## Finding a crystal with a set mean nearest-neighbour distance among crystals that contain selenium

Which of 12 crystals that contain selenium reaches a mean nearest-neighbour distance of 2.6260 Å? A deviation of up to 0.0200 Å is accepted. The candidates are calculated one after the other, using LDA in CP2K 2026.2. The table lists the known mean atomic mass of each candidate.

```
candidate          mean atomic mass (u)
In2SeS (P2_1/m)                    85.2
AlInTeSe (P3m1)                    87.1
Sn2SeS (R-3m)                      87.1
Sn2Pb6TeSe7 (Pm)                  135.1
CaMgGaAgSe4 (I-4)                  69.7
Sc2TeSeS (R3m)                     65.7
SnBi2Te2Se2 (R3m)                 135.7
Zn3HgSeS3 (P3m1)                   71.5
Ge4Te3Se (R3m)                     94.0
MgPbTeSe (R3m)                    109.5
In2SeS (R3m)                       85.2
InCuSe2 (P-4m2)                    84.1
```

Guide for the search: earlier results for crystals that contain selenium. In these, the mean nearest-neighbour distance is mostly larger where the mean atomic mass is higher.

First, Zn3HgSeS3 is tried. Its mean nearest-neighbour distance is 2.3422 Å. The last result is too low. A crystal with a higher mean atomic mass is next. This is MgPbTeSe, with a mean atomic mass of 109.5 u. It gives 2.8964 Å. The last two results define a straight line. It reaches the target near a mean atomic mass of 91.0 u. Ge4Te3Se is the nearest candidate left, at 94.0 u. It gives 2.7069 Å. The value lies above the target. So the next candidate should have a lower mean atomic mass. In2SeS (P2_1/m) is chosen, at 85.2 u. Its result is 2.5911 Å. The value lies below the target. So the next candidate should have a higher mean atomic mass. AlInTeSe is chosen, at 87.1 u. Its result is 2.6229 Å. The tolerance is met. This crystal is the result of the search.